### Finding the biaxial strain in the (100) plane at which LiAuSb (P4/nmm) reaches a target volume per atom

The aim of this search is to find the biaxial strain in the (100) plane at which the volume per atom of LiAuSb (P4/nmm) reaches 22.130 Å³, within 0.040 Å³. Each setting is checked by a calculation with r2SCAN in VASP. The available settings are -3, -2, -1 and 0 %, and runs at any other setting are not possible.

At 0 %, the starting point, the result is 22.381 Å³.

It is known that stretching a crystal usually gives it more volume. With the value so far too high, the workflow continues on the side this indicates and calculates −2 %, which yields 21.815 Å³.

Drawing a straight line through the two most recent results puts the target near −0.9 %, so the next run uses the closest available setting, −1 %, and obtains 22.105 Å³.

The value is close enough to the target, and the workflow ends the search at this point.